A screen of crystals of space group I-4m2 by band gap

Out of 14 crystals of space group I-4m2, which one has a band gap of 2.68 eV (within 0.20 eV)? To find out, we calculated the band gap for the candidates one after the other, using HSE06@PBE in GPAW 26.7.0. For the crystal structures we relied on a previous relaxation done with PBE. To guide the search, the table shows the known mean atomic mass of each candidate.

```
candidate   mean atomic mass (u)
ZnCd2S3                     64.4
Si3GePb4C8                  67.6
TaNbB2O8                    35.3
WSiO4                       46.0
Y2AsPO8                     34.3
HfSiO4                      45.1
Hf2GeSnO8                   56.4
RbAlH4                      19.4
Al2GaP3                     36.1
ZrHfO4                      55.6
Mg2HgTe2Se                  97.2
Zn2CdO3                     48.5
AlGa2As2P                   57.9
MgCd2S3                     57.6
```

Among crystals of space group I-4m2, earlier results show that a smaller band gap is mostly found where the mean atomic mass is higher. This guided our choice.

First we calculated Hf2GeSnO8: 4.79 eV. Since this is too high, the next candidate should have a higher mean atomic mass. We chose Si3GePb4C8 (67.6 u) and got 1.61 eV. Following a straight line through the last two points, the target should be at a mean atomic mass of roughly 63.8 u. ZnCd2S3 (64.4 u) is the closest remaining candidate, and it gives 2.20 eV. This is too low, so next we tried a crystal with a lower mean atomic mass: AlGa2As2P, whose mean atomic mass is 57.9 u. It gives 1.84 eV. This goes against the rule of thumb: AlGa2As2P takes us further from the target. Clearly the mean atomic mass does not decide everything, so we continued. To bring the value up, a candidate with a lower mean atomic mass was needed. The choice was MgCd2S3, at 57.6 u, and its result was 2.57 eV. This matches 2.68 eV within the tolerance, so the search is over.